### Finding the right biaxial strain in the (0001) plane for the band gap of Ga4SeS3 (P3m1)

Our aim was to tune the biaxial strain in the (0001) plane until the band gap of Ga4SeS3 (P3m1) came within 0.01 eV of 1.23 eV. All runs were done in GPAW with LDA. Our choice was restricted to the settings we could actually run, which were -2.4, -1.6, -0.8 and 0 %.

At -1.6 %, the result is 1.38 eV. The value is above the target, but from a single run we do not know in which direction to move. A second run at -0.8 % gives 1.30 eV. Drawing a straight line through the last two results puts the target near -0.10 %, so we ran the closest available setting, 0 %, and got 1.23 eV. That is within the tolerance, so the search stops here.